This memo tracks a search: for CoNi4Si10 (R-3m), what strain along [0001] under uniaxial stress brings the uniaxial stress to 3.27 GPa within 0.30 GPa? Each run uses PBE in Quantum ESPRESSO. The settings available for runs are -1.5, -0.75, +0.75 and +1.5 %, and only those.

We start at −1.5 % and get −3.65 GPa. So far the result is too low. We know that more stretching needs more tensile stress, so that points to +0.75 % as the next setting. It gives 1.65 GPa. The straight line through the two most recent runs hits the target around +1.44 %. At +1.5 %, the nearest available setting, we get 3.23 GPa. Done. At +1.5 % the result is 3.23 GPa, close enough to 3.27 GPa, and it took three runs.